The aim was to find the biaxial strain in the (100) plane that brings the density of ZnCdO2 (P-4m2) to 6.272 g/cm³, within a tolerance of 0.006 g/cm³, on the basis of PET-MAD-S 1.6 calculations carried out in UPET. Runs can be carried out only at -1, -0.5, 0, +0.5 and +1 %, with no intermediate settings.

We began at 0 %, which yields 6.298 g/cm³.

So far the value is too high. It is known that stretching a crystal usually lowers its density, and the search therefore continues with +0.5 %, for which we obtain 6.271 g/cm³.

This agrees with the target of 6.272 g/cm³ within the tolerance, and the search therefore ends here.

An exact value of 6.272 g/cm³ would correspond, by interpolation, to about +0.481 %.